Finding a crystal with the wanted minimum direct gap among crystals of three elements

Using PBEsol in GPAW, we go through 8 crystals of three elements one at a time, looking for a minimum direct gap of 2.6 eV within 0.1 eV.

Each candidate's mean atomic mass is known in advance, and the table lists it.

\begin{tabular}{lr}
\hline
candidate & mean atomic mass (u) \\
\hline
Sr2MgH6 (P-3m1) & 23 \\
K3Na2Cl5 (Immm) & 34 \\
BiSbO4 (C2/c) & 66 \\
LiInSe2 (R-3m) & 70 \\
Lu2MgS4 (spinel) & 72 \\
Cs2GeF6 (Fm-3m) & 50 \\
Ca2SO (P4/mmm) & 32 \\
CdPbS2 (Cm) & 96 \\
\hline
\end{tabular}

Earlier results give a guide for crystals of three elements: when the mean atomic mass is higher, the minimum direct gap is mostly smaller.

First up is K3Na2Cl5, with a minimum direct gap of 4.9 eV. Since the result is above the target, we pick BiSbO4, with a higher mean atomic mass of 66 u. Result: 2.6 eV. Close enough to 2.6 eV. This crystal is the one we were after.